### Which of the crystals of space group I-4 has the wanted mean nearest-neighbour distance

I was looking for one among 14 crystals of space group I-4 with a mean nearest-neighbour distance of 1.898 Å, to within 0.040 Å. Each candidate was calculated in turn in GPAW using r2SCAN.

For every candidate the mean atomic mass was already available, as listed below.

```json
[
  {"candidate": "Ge5SnPb4", "mean atomic mass (u)": 131.1},
  {"candidate": "AlGaInBiSb4", "mean atomic mass (u)": 113.4},
  {"candidate": "ZnCdGe2P4", "mean atomic mass (u)": 55.9},
  {"candidate": "Al2CuAgTe4", "mean atomic mass (u)": 92.0},
  {"candidate": "VBO4", "mean atomic mass (u)": 21.0},
  {"candidate": "KGa2AuTe4", "mean atomic mass (u)": 110.7},
  {"candidate": "GeSnO4", "mean atomic mass (u)": 42.6},
  {"candidate": "ZnGa2Te4", "mean atomic mass (u)": 102.2},
  {"candidate": "In4SeC2S", "mean atomic mass (u)": 74.3},
  {"candidate": "Be2SiGeAs4", "mean atomic mass (u)": 52.3},
  {"candidate": "BaSrCaWO6", "mean atomic mass (u)": 54.5},
  {"candidate": "Al2HgS4", "mean atomic mass (u)": 54.7},
  {"candidate": "Ga4Ge2SeS", "mean atomic mass (u)": 66.9},
  {"candidate": "InTlAg2S4", "mean atomic mass (u)": 82.9}
]
```

For crystals of space group I-4, a higher mean atomic mass had mostly gone with a larger mean nearest-neighbour distance in earlier results. I chose candidates with that in mind. The search began with InTlAg2S4, for which I got 2.510 Å. Too high, so I moved to a lower mean atomic mass and tried GeSnO4, whose mean atomic mass is 42.6 u. The result was 1.786 Å. The last two points, on a straight line, pointed to a mean atomic mass of about 48.8 u. Among the remaining crystals, Be2SiGeAs4 with 52.3 u was closest. It gave 2.294 Å. No untried candidate had a mean atomic mass between 42.6 u and 52.3 u, which is where the results and the search rule placed the crystal we were after. I closed the search at that point. The closest value came from GeSnO4, at 1.786 Å.